The aim of this part of the work was to locate the pressure for which the band gap of Al4GaAsP4 (R3m) equals 1.164 eV within a tolerance of 0.009 eV. The calculations were carried out with LDA in VASP. All calculations were performed on structures that had previously been relaxed with r2SCAN. Since runs are possible only at 0, 2, 4, 6 and 8 GPa, the answer is restricted to these values.

At 8 GPa, the initial run gives 1.125 eV.

The opening run used an extreme setting and fell short of the target. This left settings on only one side to test, so 6 GPa was tried next and yielded 1.166 eV.

This is close enough to the target of 1.164 eV to fall within the tolerance, which ended the search.